## Biaxial strain in its plane as a control on the band gap of SbAsTe2Se (single layer)

For SbAsTe2Se (single layer), we search for the biaxial strain in its plane that yields a band gap of 0.480 eV within 0.030 eV, running HSE06 calculations in VASP 6.6.1. Before these calculations, the crystal structures had been relaxed with PBE. We restrict the runs to 0, +1.5, +3 and +6 %, and no intermediate settings are computed.

At 0 %, the first calculation yields 1.054 eV.
With the first run at the edge of the range and its value too high, every remaining candidate lies on one side. The search turns to +1.5 % and obtains 0.911 eV.
From the last two runs, a linear estimate gives about +6.0 %. The nearest setting we can use is +6 %, which yields 0.463 eV.
This meets the target of 0.480 eV within the tolerance, so no further runs are needed.